Search over pressure for a target volume per atom in SiC (P6_3mc)

Using PBEsol in VASP 6.6.1, the pressure is varied until the volume per atom of SiC (P6_3mc) lies within 0.020 Å³ of 9.856 Å³. Only the settings 0, 4, 8 and 12 GPa were available for the runs.

At 0 GPa, the first run yields 10.351 Å³. The value so far is too high. Since pressure lowers the volume per atom, the next setting is 4 GPa, which gives 10.172 Å³.

The last two runs, joined by a straight line, point to about 11.1 GPa. The run is made at 12 GPa, the nearest available setting, with a result of 9.853 Å³. With this value inside the tolerance, the search stops after three runs.